Among 11 crystals that contain boron, which one has a minimum direct gap of 2.8 eV, within 0.3 eV? We calculate the minimum direct gap one candidate at a time with r2SCAN in VASP 6.6.1. The crystal structures were relaxed beforehand with PBE, and these calculations start from those structures. Here is the mean atomic mass for each candidate, known before we start:

```
candidate   structure  mean atomic mass (u)
Al3In2BN6        P3m1                  33.8
Al2InBN4           Pm                  29.5
InBN2           I-42d                  38.4
Al2InBN4         P3m1                  29.5
Al3BN4           P3m1                  18.5
ZrAlAg2BO6        R3m                  40.1
BN           wurtzite                  12.4
Al2In2BN5         R3m                  36.4
NaBF4            Cmcm                  18.3
Al6BAs6P         Imm2                  46.7
B2SbP            P3m1                  43.6
```

What guides the choice is a trend in earlier results for crystals that contain boron: where the mean atomic mass is higher, the minimum direct gap is mostly smaller.

1. The first calculation is for Al3BN4, and the result is 4.7 eV.
2. We're above the target, so we pick Al2InBN4 (Pm), whose mean atomic mass of 29.5 u is higher. That gives 2.6 eV.

With that result, close to 2.8 eV, this crystal is the one the search was looking for.